For Si2GeN4 (P2_1/m), the question is which biaxial strain in the (001) plane gives a density of 3.99 g/cm³ within 0.01 g/cm³. It is answered with PET-MAD-S 1.6 calculations, run in UPET. The choice is limited to -3.6, -2.4, -1.2 and 0 %, since these are the only settings at which runs can be made.

The result of the first run, at -1.2 %, is 4.05 g/cm³. Here the value is too high, and stretching a crystal usually lowers its density. This points to 0 % as the next setting, which yields 3.99 g/cm³. The result lies within the tolerance, and the search stops here.